## Finding the right minimum direct gap among crystals of two elements

To find which of 11 crystals of two elements reached a minimum direct gap of 3.0 eV, within 0.1 eV, candidates were calculated singly with r2SCAN+D3(BJ) in the unnamed plane-wave code. The mean atomic mass was already known for every candidate, as the table below lists.

| candidate | structure | mean atomic mass (u) |
|---|---|---|
| Sc2O3 | C2/m | 27.58 |
| NbBr5 | I4/m | 82.07 |
| GeSe2 | I-42d | 76.86 |
| InSe | C2/m | 96.90 |
| MoS2 | P6_3/mmc | 53.36 |
| H4C5 | P2_1/c | 7.12 |
| Mg3As2 | Pn-3m | 44.55 |
| Ga2S3 | R-3m | 47.13 |
| InSe | R3m | 96.90 |
| SiF4 | C2/c | 20.82 |
| HC2 | P2_1/c | 8.34 |

Previous calculations on crystals of two elements had shown a tendency for the minimum direct gap to be smaller when the mean atomic mass was higher. That tendency guided which candidate came next.

The calculation for Ga2S3, the first candidate, gave 1.0 eV. Since the value was below the target, Sc2O3 was tried next, with a lower mean atomic mass of 27.58 u. The result was 4.5 eV. Fitting a straight line to the two latest results gave a mean atomic mass of about 35.96 u. The nearest remaining candidate, Mg3As2 with 44.55 u, yielded 1.4 eV. Here the trail went cold. The wanted crystal, going by the results and the rule that had shaped the search, needed a mean atomic mass between 27.58 u and 44.55 u. Every candidate still waiting to be tried fell outside those bounds. Of all the crystals computed, Sc2O3's value of 4.5 eV had been the closest.